### Which biaxial strain in the (001) plane gives the volume per atom we want for Hf2SiN4 (I-42d)

For Hf2SiN4 (I-42d) we search for the biaxial strain in the (001) plane that gives a volume per atom of 12.26 Å³ within 0.04 Å³. Each run is a MACE-MPA-0+D3(BJ) calculation in MACE 0.3.16. Only -2.4, -1.2, 0, +1.2 and +2.4 % are available as settings for a run.

A first calculation at +2.4 % yields 12.47 Å³. Our last value was too high, and since stretching a crystal usually gives it more volume, we know where to look next. The run at +1.2 % gives 12.28 Å³. This is within the tolerance, and the search is complete after two runs.